### Finding the biaxial strain in the (111) plane that gives BP (zinc blende) a desired minimum direct gap

We want to find the biaxial strain in the (111) plane at which BP (zinc blende) has a minimum direct gap of 3.06 eV, to within 0.05 eV, using r2SCAN+D3(BJ) calculations in GPAW. Calculations are available only at the following settings: -3.6, -2.4, -1.2 and 0 %.

Starting at 0 %, the result is 3.62 eV. Starting at the limit of the range, the first run gave too high a value. The remaining settings all lie on one side of it. Of these, -2.4 % comes next. Its run gives 3.21 eV. Following a straight line through the previous two results leads to about -3.3 %, so the next run is at -3.6 %. It gives 2.95 eV. The search ends without a match. The target of 3.06 eV lies between the results for -3.6 % and -2.4 %, two neighbouring settings, yet neither is close enough. Of the two, -3.6 % comes nearest, with 2.95 eV. Interpolating linearly between them places the target at roughly -3.1 %.